The task is to find which of 15 crystals that contain selenium has a maximum zone-centre phonon frequency without LO shift of 202 cm⁻¹, within 7 cm⁻¹. The maximum zone-centre phonon frequency without LO shift is computed with LDA in SIESTA, one candidate at a time.

From earlier calculations, the mean nearest-neighbour distance of each candidate is already known:

| candidate | structure | mean nearest-neighbour distance (Å) |
|---|---|---|
| Al2TeSe | P-6m2 | 2.542 |
| GeSe2 | CdI2 type | 2.587 |
| NaCrSe2 | R-3m | 2.617 |
| GeSeS | P2_1/m | 2.464 |
| W2Te3Se | P3m1 | 2.660 |
| TaSe2 | P6_3/mmc | 2.582 |
| MgMnTeSe | Pmm2 | 2.571 |
| Sn3TeSeS | P3m1 | 2.954 |
| Na2Au2TeSe | P4mm | 2.891 |
| ZnCdSe2 | P3m1 | 2.483 |
| SnSeS | P3m1 | 2.652 |
| MoSnSe2S2 | P-6m2 | 2.569 |
| Ga3InSe4 | P3m1 | 2.495 |
| CdPbTeSe | R3m | 2.925 |
| Ge2SeS | R-3m | 2.712 |

We rely on a trend seen earlier for crystals that contain selenium: where the mean nearest-neighbour distance is larger, the maximum zone-centre phonon frequency without LO shift is mostly lower. This helps decide which candidate comes next.

Run 1: CdPbTeSe, giving 138 cm⁻¹.

The result falls short, so we pick Ge2SeS, with a smaller mean nearest-neighbour distance of 2.712 Å. Its result is 208 cm⁻¹.

That result is within the tolerance, so this crystal is the one sought.